At which strain along [010] under uniaxial stress does Ga3InAs3P (Pmm2) have a uniaxial stress of 2.487 GPa, within 0.300 GPa? We answer this question with PBE calculations in ABINIT. Only the settings -3, -1.5, +1.5 and +3 % are open to us for calculations.

We start at -3 % and obtain -3.163 GPa. So far the result is too low. We know that more stretching needs more tensile stress. This points to +1.5 %, which yields 1.387 GPa. A linear estimate from the last two points puts the target at about +2.6 %. The closest setting available is +3 %, and it yields 2.625 GPa. This meets the target of 2.487 GPa within the tolerance, and the search finishes after three runs.